# Finding a target maximum zone-centre phonon frequency without LO shift among crystals that contain tin

The task here is to find, among 11 crystals that contain tin, a crystal whose maximum zone-centre phonon frequency without LO shift is 790 cm⁻¹ within 30 cm⁻¹. Each candidate is calculated in turn with PBEsol in VASP. Earlier calculations provide the volume per atom of every candidate. These values are collected in the following table.

```
candidate             volume per atom (Å³)
Sr2ZrSnO6 (I4/m)                     13.51
Sc2TiSnO7 (Cm)                       13.72
Si2GeSnO8 (Pmmm)                      9.32
MgSnO3 (R32)                         11.31
MgCuPdSn (F-43m)                     16.11
SiGe2Sn (I-42d)                      24.49
Sr4TiSnO8 (C2/m)                     14.11
Ba2SnS3 (P-3m1)                      29.15
Ag2Sn (antifluorite)                 21.93
Si11Sn (P3m1)                        21.04
SnS2 (I-42d)                         27.50
```

Among crystals that contain tin, a larger volume per atom mostly goes with a lower maximum zone-centre phonon frequency without LO shift, as earlier results show. This tells us which candidates to try first.

The search opens with Si11Sn, which gives 490 cm⁻¹.

To raise the value, the next candidate is Sc2TiSnO7, with a smaller volume per atom, namely 13.72 Å³. Its result is 925 cm⁻¹.

If the value changed linearly with the volume per atom, the target would lie at about 15.99 Å³. Of the candidates still open, MgCuPdSn (16.11 Å³) is the closest, and it gives 245 cm⁻¹.

A linear estimate based on the last two points places the target at a volume per atom of roughly 14.19 Å³. We therefore calculate Sr4TiSnO8, whose volume per atom of 14.11 Å³ is closest, and obtain 788 cm⁻¹.

Since the result falls within the tolerance, the search ends with this crystal.